What pressure brings the minimum direct gap of AlGa2In2P5 (R3m) to 0.881 eV, within 0.004 eV? This was settled by calculations with PBE+D3(BJ), using CP2K 2026.2. No runs can be made at settings other than 0, 0.5, 1 and 1.5 GPa.

At 0 GPa, the first run gave 0.850 eV.

Since the first run already used an extreme setting and its value came out too low, the search could only continue in one direction. The next run was made at 0.5 GPa, which gave 0.880 eV. This lies within the tolerance, and the search was stopped after two runs.